Lattice parameter a of GaInAs2 (P3m1) as a function of share of In replaced by Al

The task is to locate the share of In replaced by Al for which the lattice parameter a of GaInAs2 (P3m1) equals 4.1691 Å, with a tolerance of 0.0080 Å. All runs use SevenNet-l3i5+D3(BJ) in SevenNet. Calculations are available only at 0, 33.3, 66.7 and 100 %, so the question can be answered only for these settings.

At 33.3 %, the initial calculation yields 4.1187 Å. With the result below the target and no direction yet known, a second run at 100 % is needed. It gives 4.0099 Å. According to a linear estimate from the last two runs, the target lies at about 2 %. A run at the nearest available setting, 0 %, gives 4.1725 Å. In total three runs were needed, as this result falls within the tolerance.

Listed in the table that follows are all of the runs discussed above, from first to last.

```
share replaced (%)   a (Å)
33.3                4.1187
100                 4.0099
0                   4.1725
```